Out of 10 crystals of space group P-42m, I wanted one whose lattice parameter c came to 5.495 Å within 0.030 Å. I ran WC calculations in SIESTA, one candidate after another.

Each candidate's mean atomic mass was known in advance and is given here.

```
candidate   mean atomic mass (u)
Ag2AuAsS4                   77.0
Zn2CdP2                     61.0
Mg2ZnCdSe4                  67.8
Zr2HfTiSe8                  86.7
Li2AuAsS4                   51.8
Zr2HfTiO8                   44.7
Cu2AuAsS4                   65.9
Zr2HfTiS8                   55.4
MgZn2CdSe4                  72.9
Al4Sb2AsP                   57.2
```

In earlier results for crystals of space group P-42m, the lattice parameter c was mostly larger when the mean atomic mass was higher, which I used to pick the next candidate. I started with Mg2ZnCdSe4, which gave 5.911 Å. Since the value was too high, I went for Zr2HfTiS8, with a lower mean atomic mass of 55.4 u. It came out at 6.101 Å. The step to Zr2HfTiS8 led away from the target, against expectation, so the mean atomic mass did not tell the whole story. The search continued. Since the value was too high, I went for Zr2HfTiO8, with a lower mean atomic mass of 44.7 u. It came out at 5.047 Å. A straight line through the last two results put the target at a mean atomic mass of about 49.2 u. Of the crystals left, Li2AuAsS4 came nearest (51.8 u), and it gave 5.488 Å. That matched the target of 5.495 Å within the tolerance, which made this crystal the answer.